# Finding the pressure that gives Al7Cu (C2/m) a chosen mean nearest-neighbour distance

The question here is at which pressure the mean nearest-neighbour distance of Al7Cu (C2/m) reaches 2.730 Å, within 0.003 Å. We answer it with PBEsol calculations in VASP. The list of possible settings is short: 0, 1.5, 3 and 6 GPa. Nothing outside that list can be run.

First we try 0 GPa. The result is 2.751 Å. Here the physics tells us where to go: pressure usually brings the atoms closer together. Our value is too high, so we step to 1.5 GPa and get 2.738 Å. The linear estimate from the last two runs is about 2.4 GPa. We take 3 GPa, the nearest setting we have, which gives 2.725 Å. No setting hits the target here. The neighbours 1.5 GPa and 3 GPa bracket 2.730 Å, yet both miss by more than the tolerance. The nearest result comes from 3 GPa, at 2.725 Å, and a straight line between the two puts the crossing near 2.4 GPa.

To keep track, this is the full list of runs, in the order they were done.

| pressure (GPa) | mean nearest-neighbour distance (Å) |
|---|---|
| 0 | 2.751 |
| 1.5 | 2.738 |
| 3 | 2.725 |